Reaching a target minimum direct gap in InAgS2 (R-3m) by varying the pressure

At which pressure does the minimum direct gap of InAgS2 (R-3m) come to 0.91 eV, within 0.02 eV? This is determined here by calculations with HSE06, carried out in the unnamed plane-wave code. Runs can be performed at 0, 4, 8 and 16 GPa, and at no settings in between.

The search begins at 0 GPa, with a result of 1.03 eV.
The opening run sat at one end of the available settings, and the value it produced was too high. The remaining candidates all lie on one side, so 4 GPa comes next. Its result is 0.91 eV.
Since this falls within the tolerance, the search is finished.